## Finding the biaxial strain in the (0001) plane at which La (hcp) reaches a chosen density of states near the Fermi level

The task is to find the biaxial strain in the (0001) plane at which La (hcp) has a density of states near the Fermi level of 1.952 states/eV per atom, to within 0.004 states/eV per atom, using calculations with r2SCAN in VASP 6.6.1. Only -0.8, 0, +0.8 and +1.6 % are available as settings for the runs, and any answer must be chosen from among them.

At −0.8 %, where we start, the calculation gives 1.866 states/eV per atom. Run one took an extreme setting and fell short. Settings on one side are all that is left. Trying 0 % gives 1.888 states/eV per atom. The result improved but did not reach the target, so we continue to +1.6 %, where the calculation gives 1.953 states/eV per atom. This meets the target of 1.952 states/eV per atom within the tolerance, and the search is complete.